At what pressure does the volume per atom of KCl (rock salt) reach 30.1 Å³, to within 0.3 Å³? This question is addressed here by calculations with PBE in Quantum ESPRESSO. The set of settings at which calculations were possible is limited to 0, 1, 2, 3 and 4 GPa.

The starting point is 0 GPa, for which the calculation returns 32.4 Å³. The search has so far produced a value that is too high. As pressure lowers the volume per atom, the next run is made at 2 GPa, which returns 29.4 Å³.

The target therefore lies between the results at 0 GPa and 2 GPa, and the next calculation is placed at 1 GPa, between the two. It gives 30.7 Å³. No available setting meets the target. The target of 30.1 Å³ lies between the results for the neighbouring settings 1 GPa and 2 GPa, yet neither result falls within the tolerance. The closer of the two is 1 GPa, with 30.7 Å³. Linear interpolation between them reaches the target at approximately 1.5 GPa.